The share of Zn replaced by Cd that brings MgZn3O4 (Cmc2_1) to a chosen effective electron mass

The goal is to find the share of Zn replaced by Cd at which the effective electron mass of MgZn3O4 (Cmc2_1) comes to 0.120 mₑ, give or take 0.001 mₑ. The tool for this is PBEsol, run in Quantum ESPRESSO 7.5. Runs were possible at a fixed set of values, namely 0, 16.7, 66.7, 83.3 and 100 %.

The search begins at 0 %, which gives 0.212 mₑ. Starting at one end of the range gave a value above the target. The search can now only go in one direction. It continues with 16.7 %. The result there is 0.192 mₑ. By a linear estimate, the target lies near 77 %. The next run uses the closest setting, 83.3 %. It returns 0.120 mₑ. This meets the target closely enough, and the search ends.